At what biaxial strain in the (001) plane does the minimum direct gap of ZnAl2O4 (spinel) come to 4.855 eV, within 0.020 eV? Calculations with rSCAN in VASP answer this. The crystal structures had been relaxed beforehand with r2SCAN. The available settings are limited to -2.4, -1.2, 0, +1.2 and +2.4 %.

Starting at +1.2 %, the result is 4.664 eV. Since the value is too low and one run shows no direction, we add a run at −1.2 %. It comes out at 4.841 eV. The result falls within the tolerance, so the search is finished after two runs.